# Selecting crystals of three elements by their effective hole mass

The aim was to find which of 12 crystals of three elements has an effective hole mass of 0.360 mₑ, within 0.060 mₑ. Candidates were calculated one after another using LDA in Quantum ESPRESSO. The geometries come from an earlier relaxation with PBEsol. The minimum direct gap of each candidate is known from earlier calculations and is listed below.

```
candidate,structure,minimum direct gap (eV)
Al5SbAs4,R3m,0.602
Be2CdN2,P-3m1,1.637
ZrSn3C4,P-43m,2.062
Cd4SeS3,Pm,0.674
TiSi2N4,R3m,1.541
CaBe2N2,P-3m1,2.809
Sc5AlN6,Cm,1.453
YTaO4,P2_1,3.257
SiP2O7,P6_3/m,5.999
Sc3AlN4,P-43m,2.447
YAlN2,R-3m,2.005
AlIn2N3,R3,0.632
```

The search is guided by a trend seen in earlier results for crystals of three elements. In these, a larger minimum direct gap is mostly accompanied by a larger effective hole mass.

We started with TiSi2N4, which gave 1.025 mₑ. To lower the result, the next candidate needed a smaller minimum direct gap. Al5SbAs4, with 0.602 eV, gave 0.257 mₑ. From the last two results, a linear estimate puts the target at a minimum direct gap of roughly 0.728 eV. Among those left, Cd4SeS3 is nearest with 0.674 eV. It yielded 0.228 mₑ. The value for Cd4SeS3 moved away from the target, which the rule of thumb did not predict. Other factors besides the minimum direct gap are involved. With the result below the target, we turned to Sc5AlN6, whose minimum direct gap of 1.453 eV is larger. It yielded 0.366 mₑ. It is therefore the crystal that was looked for. The search required four runs.